### Search over share of B replaced by C for the target maximum zone-centre vibration frequency of LuYIr6B4 (P6/mmm)

At which share of B replaced by C does the maximum zone-centre vibration frequency of LuYIr6B4 (P6/mmm) reach 702 cm⁻¹, within 10 cm⁻¹? We answer this with SevenNet-l3i5 calculations in SevenNet. For this question, the workflow performs runs at 25, 50, 75 and 100 % and at no intermediate setting.

A first run at 50 % returns 725 cm⁻¹. To find the direction after a result above the target, we run at 100 % and obtain 557 cm⁻¹. Since the runs at 50 % and 100 % bracket the target, we try 75 % in between and obtain 697 cm⁻¹. This lies within the tolerance of the target, so the search ends here.